We ask at which biaxial strain in the (001) plane the minimum direct gap of YAl3O6 (C2/m) reaches 4.296 eV, within 0.020 eV. We answer this with PBE calculations in GPAW. Calculations are available only at -1.5, 0, +0.75 and +1.5 %.

The initial setting is 0 %. It yields 4.495 eV. The result lies above the target. A second run at -1.5 % is needed to find the direction. It yields 4.664 eV. Fitting a straight line to the last two points gives roughly +1.77 %. The nearest setting we can use is +1.5 %. It returns 4.287 eV. This agrees with the target within the tolerance, and the search ends.